The band gap of SiGeO4 (Cmmm) should come to 5.659 eV, within 0.020 eV. I searched for the biaxial strain in the (001) plane that does this, using PBE0@PBE in GPAW. The structures were relaxed first, with PBEsol. These calculations used them as they were. We can only run it at 0, +1, +2 and +3 %.

At 0 %, the result was 5.804 eV. The first run used a setting at one end of the range, and its value was too high. So only settings on one side are left. Next I tried +2 %. It gives 5.539 eV. From the last two runs, a linear estimate gives roughly +1.1 %. So I ran +1 %, the nearest setting. That gave 5.667 eV. This lies within the tolerance of the target. The search took three runs.